MoSeS (single layer): setting the minimum direct gap by strain along the line at right angles to a shortest lattice vector under uniaxial stress

Using VASP with r2SCAN+rVV10, runs for MoSeS (single layer) at different values of strain along the line at right angles to a shortest lattice vector under uniaxial stress are made until the minimum direct gap comes within 0.007 eV of 1.849 eV. Before these calculations, all crystal structures had been relaxed with PBEsol. We can run at -1.5, -0.75, 0, +0.75 and +1.5 %, with nothing in between.

First run at 0 %: 1.814 eV. Below target so far. To find out which way to go, the next run is at +0.75 % and gives 1.780 eV. Drawing a straight line through the two latest results puts the target at about -0.77 %, so -0.75 % is used as the nearest available setting. Result: 1.851 eV. That is within tolerance, so the search stops here.